Tuning the phonon-limited electron mobility at 300 K of AlSb (zinc blende) through the biaxial strain in the (001) plane

The phonon-limited electron mobility at 300 K of AlSb (zinc blende) is to be brought to 539 cm²/(V s), within 10 cm²/(V s), by choosing the biaxial strain in the (001) plane. Calculations use PBEsol in Quantum ESPRESSO. For the mobility, the bands were fitted to HSE06 in VASP, and the electron–phonon couplings come from a GGA in Quantum ESPRESSO. Only the settings 0, +0.5, +1 and +1.5 % are available for calculation.

A first calculation at 0 % gives 344 cm²/(V s). A value that is too low at the end of the range leaves only one direction open. This was the case for the first run. The next run used +0.5 %. The calculation gave 452 cm²/(V s). A linear estimate from the last two runs places the target near +0.90 %. The run at +1 %, the nearest available setting, gives 539 cm²/(V s). The target is met within the tolerance. The search ends with this run.